Goal: find which of 9 crystals that contain tellurium has a Young's modulus of 54.53 GPa, within 1.00 GPa. Candidates are calculated one at a time with MACE-MPA-0 in MACE 0.3.16.

The table lists the volume per atom of each candidate as obtained in earlier calculations.

| candidate | structure | volume per atom (Å³) |
|---|---|---|
| Cu6BiSbTe8 | Amm2 | 29.16 |
| Ag4TeSe5 | I4/m | 22.45 |
| FeTeSe | Pmn2_1 | 18.66 |
| MgPbTeSe | R3m | 28.26 |
| Mg2TeSe | R3m | 30.60 |
| Mg2Pb2Te3Se | Pmmm | 30.12 |
| Bi4TeSeO4 | C2/m | 19.82 |
| Zn4Te2SeS | P3m1 | 25.84 |
| CrCoTeSe | P3m1 | 18.26 |

In earlier results for crystals that contain tellurium, the Young's modulus is mostly lower where the volume per atom is larger. This is used to pick candidates.

1. We start with Cu6BiSbTe8. Its Young's modulus comes out as 27.05 GPa.
2. Since the value is too low, we pick Zn4Te2SeS, whose volume per atom is smaller at 25.84 Å³. The result is 53.53 GPa.

The target of 54.53 GPa is met, and the search ends with this crystal.